Task: among 12 crystals of space group Pa-3, find one with an effective hole mass of 1.03 mₑ, within 0.10 mₑ. I compute one candidate at a time, using PBEsol in VASP. The band gap of every candidate is already known from earlier calculations. I list them here.

| candidate | band gap (eV) |
|---|---|
| PtN2 | 1.613 |
| AlAs | 0.338 |
| AlN | 2.200 |
| ScHO2 | 4.025 |
| AlP | 1.050 |
| ZnSe2 | 0.678 |
| MgSe2 | 1.606 |
| CdSe2 | 0.561 |
| MnN2O6 | 1.268 |
| CdTe2 | 0.317 |
| ZnN2O6 | 3.374 |
| MgTe2 | 0.990 |

Among crystals of space group Pa-3, a larger band gap has mostly gone with a larger effective hole mass in earlier results. This guides my choice.

MgSe2 comes first. It gives 0.71 mₑ. Below target. The next choice is AlN, with a larger band gap of 2.200 eV, giving 0.76 mₑ. Too low a result was obtained, and the next candidate, ZnN2O6, was picked for its larger band gap of 3.374 eV. Its result is 3.40 mₑ. I made three runs in total and found nothing. Judging by those results and the search rule, the wanted band gap lies between 2.200 eV and 3.374 eV. I have no untried candidate there. The closest I got was 0.76 mₑ, for AlN.